**Which of the crystals that contain germanium has the formation energy we want?**

Which of 12 crystals that contain germanium has a formation energy of -0.23 eV/atom, within 0.05 eV/atom? Calculations with PBEsol in GPAW 26.7.0, one candidate at a time, can find out. The table below lists the volume per atom of each candidate, taken from earlier calculations.

```
candidate,structure,volume per atom (Å³)
NiPdGe2,Pmc2_1,14.47
Co3PtGe4,Pm,13.62
TaSiGe,I4mm,15.19
Ge2SnPb2C,I-4m2,25.80
RhGe,wurtzite,20.15
ZrSi2Ge3,I-4m2,23.62
Ti3GeO8,R3m,23.60
Ca2TiGeN4,I-4,13.76
Co8Si7Ge,R3,10.80
Fe3Ge,Fm-3m,11.31
TaSiGe,P3_212,15.10
Cd4Ge4As3P5,Cm,23.77
```

Guided by earlier results for crystals that contain germanium, the search relies on the finding that those with a larger volume per atom mostly show a higher formation energy. A calculation for TaSiGe (P3_212) opens the search and yields -0.43 eV/atom. Since the value is below the target, RhGe follows, its volume per atom of 20.15 Å³ being larger. It returns 0.07 eV/atom. Since the value is above the target, TaSiGe (I4mm) follows, its volume per atom of 15.19 Å³ being smaller. It returns -0.38 eV/atom. After three runs, the search ends without a match. Judging by the results so far and the rule that steered the search, the crystal being sought should have a volume per atom between 15.19 Å³ and 20.15 Å³, yet none of the untried candidates falls in that range. The nearest result came from TaSiGe (I4mm), at -0.38 eV/atom.